Using GPAW with r2SCAN, we search for the pressure at which the lattice parameter a of Ge2SeS (R-3m) equals 3.877 Å to within 0.002 Å. The settings open to us are limited to 0, 0.5, 1 and 2 GPa, so only these can be considered.

A first run at 2 GPa gives a value of 3.850 Å.
The result is too low. Physics helps with the next choice here: pressure usually shortens the lattice parameters. Following this, we move to 0.5 GPa, which gives 3.876 Å.
That lies close enough to the target of 3.877 Å, and the search is complete after two runs.